## Tuning the minimum direct gap of HgPbTeSe (P6_3mc) by biaxial strain in the (0001) plane

At which biaxial strain in the (0001) plane does the minimum direct gap of HgPbTeSe (P6_3mc) come to 0.63 eV, within 0.01 eV? We answer this with calculations using r2SCAN+D3(BJ) in VASP 6.6.1. We first relax all structures with PBE+D3(BJ) and then run the calculations on them. Runs are possible only at 0, +0.8, +1.6 and +2.4 %, and the search therefore stays within this set.

We begin with a run at 0 %. It gives 0.74 eV.

The value from the first run is too high. That run used an extreme setting, so the search moves to the one side left open and tries +1.6 %. The result is 0.63 eV.

The result meets the target of 0.63 eV within the tolerance, so the search stops here.